# A screen of crystals that contain zirconium for a given volume per atom

This record asks which of 10 crystals that contain zirconium has a volume per atom of 10.672 Å³, to within 0.300 Å³. The volume per atom is calculated for one candidate at a time with r2SCAN in the unnamed code.

The candidates and their previously known mean atomic mass are listed here.

```
candidate    structure  mean atomic mass (u)
Zr2TiZn3N6        P31m                  42.5
ZrHfSi4            P-1                  63.7
Zr2TiNbN4       P4/mmm                  47.4
Zr2TaWN2          P4mm                  95.9
ZrSi2             Fddd                  49.1
LiZrNbAg          Pmm2                  74.7
ZrHfTi2MoN5         Cm                  53.1
ZrNbGe4           F222                  79.1
ZrTi5O6          P-62m                  35.5
ZrSn3S8           R-3m                  58.7
```

Earlier results for crystals that contain zirconium show that those with a higher mean atomic mass mostly have a larger volume per atom, and this guided the choice of candidates.

Starting with Zr2TiZn3N6, the calculated volume per atom is 11.761 Å³. As the result exceeds the target, the next candidate has a lower mean atomic mass. ZrTi5O6 (35.5 u) yields 10.619 Å³. This crystal is therefore the one sought, and the search ends here.